Finding the pressure that gives Ta5W2C7 (R-3m) the wanted lattice parameter a

This memo records a search for the pressure at which Ta5W2C7 (R-3m) reaches a lattice parameter a of 3.118 Å, give or take 0.002 Å. All runs use PET-OMAD-S in UPET. For this check, calculations are possible at 0, 2.5, 5 and 10 GPa only, and I cannot add intermediate settings.

A first calculation at 10 GPa yields 3.096 Å.

The value so far is too low. Since pressure usually shortens the lattice parameters, I moved to 2.5 GPa, which gave 3.119 Å. That is close enough. The answer is 2.5 GPa, with 3.119 Å, found in two runs.